The task is to find, among 16 crystals that contain zinc, a crystal with a band gap of 1.47 eV, within 0.10 eV. Candidates are calculated one after another with PBEsol in Quantum ESPRESSO 7.5.

The following table gives the mean nearest-neighbour distance of the candidates, as obtained in earlier calculations.

```
candidate     structure  mean nearest-neighbour distance (Å)
Zn2SiO4          spinel                                 1.79
ZnHgSeS             R3m                                 2.43
Zn2PdPt            Pmmm                                 2.64
La6ZnGeC2        P4/mmm                                 2.75
ScZn          CsCl type                                 2.85
Zn2SeS           P6_3mc                                 2.35
ZnSb2              Pa-3                                 2.73
ScZnCdCuS4          I-4                                 2.34
Mg3Zn2CdTe6        P31m                                 2.70
HfTiZnPd           P4mm                                 2.73
Mg2ZnCd2O5           Cm                                 2.01
Zn2Al2GaInO8       C2/m                                 1.95
Mg3Zn2CdSe6        P3m1                                 2.51
La2ZnNiO6           R-3                                 2.00
Mn3Zn4Pt           Cmmm                                 2.61
ZnIn4CdS8         F-43m                                 2.49
```

Earlier results for crystals that contain zinc show that those with a larger mean nearest-neighbour distance mostly have a smaller band gap. This guides the choice of the next candidate. Starting with ScZnCdCuS4, the band gap is found to be 1.67 eV. This is too high, so a crystal with a larger mean nearest-neighbour distance is chosen next: ZnHgSeS, with a mean nearest-neighbour distance of 2.43 Å. It gives 0.00 eV. According to a straight line through the last two points, the target lies at a mean nearest-neighbour distance of about 2.35 Å. The remaining candidate closest to this is Zn2SeS (2.35 Å), giving 1.43 eV. The result falls within the tolerance, and the search among the crystals stops here after three runs.